## Searching among films that contain oxygen for a target minimum direct gap

Among 9 films that contain oxygen, we look for a minimum direct gap of 1.5 eV, within 0.1 eV, by computing one candidate at a time with r2SCAN in VASP.

We list the mean nearest-neighbour distance of all candidates, taken from earlier calculations, in the table below.

```
candidate       crystal structure    film  mean nearest-neighbour distance (Å)
Ag2SO4(010)                  Fddd  11.3 Å                               1.7312
Sb2O3(001)                   Pccn  10.8 Å                               1.9970
SrZrO2(11-20)                 R3m   7.3 Å                               2.0993
GaAgO2(11-20)                R-3m   9.0 Å                               1.9614
NaMoO3F(010)               P2_1/m   3.7 Å                               1.8659
Al2CO(11-20)                P-6m2   8.6 Å                               1.9265
CaLi2SiO4(100)              I-42m   5.0 Å                               1.7717
KNO3(11-20)                   R3m   8.3 Å                               1.5560
Au2O3(010)                   Fdd2   6.4 Å                               1.9704
```

The choice of candidates follows a trend seen in earlier results for films that contain oxygen. In these, a larger mean nearest-neighbour distance usually comes with a smaller minimum direct gap.

The first candidate is Al2CO(11-20), whose minimum direct gap comes out at 2.9 eV. Since the result is too high, the next candidate has a larger mean nearest-neighbour distance. SrZrO2(11-20) (2.0993 Å) gives 0.2 eV. A straight line through the last two results puts the target at a mean nearest-neighbour distance of about 2.0161 Å. Of the remaining candidates, Sb2O3(001) comes closest (1.9970 Å) and gives 2.3 eV. After three runs, we close the search without a suitable crystal. To meet the target of 1.5 eV, the crystal needs a mean nearest-neighbour distance between 1.9970 Å and 2.0993 Å according to the data and the search rule. No remaining candidate falls in this interval, and Sb2O3(001) comes closest at 2.3 eV.